At which biaxial strain in the (001) plane does the strain normal to the plane of Ti2TaMo3 (Cmmm) reach 1.215 %, within 0.300 %? PET-OMAD-S calculations in UPET 0.3.1 answer this. The answer is limited to the computed settings, which are -2, -1, +1 and +2 %.

First run: +2 %, giving -2.328 %.

The current result is too low, and a crystal that is stretched in a plane usually gets thinner across it. The search therefore moves to +1 %. This gives -1.196 %.

A linear estimate through the last two points gives about -1.1 %, so the next run is at -1 %. It yields 1.325 %.

This meets the target: at -1 % the result is 1.325 %, after three runs.